# Adjusting biaxial strain in the (010) plane to reach a set in-plane stress for VW2CN2 (Cm)

Calculations with PBE in CP2K are used to find the biaxial strain in the (010) plane at which the in-plane stress of VW2CN2 (Cm) equals -14.71 GPa to within 3.00 GPa. The search is confined to -3, -1.5, +1.5 and +3 %, since runs are possible at these settings only.

Run 1 at -3 %: -28.44 GPa.

The result so far is too low, and more stretching needs more tensile stress. On that basis the search continues with -1.5 %, which returns -13.61 GPa.

That meets the target of -14.71 GPa within the set tolerance, so no further runs are needed.

An interpolation between the runs places exactly -14.71 GPa at about -1.61 %.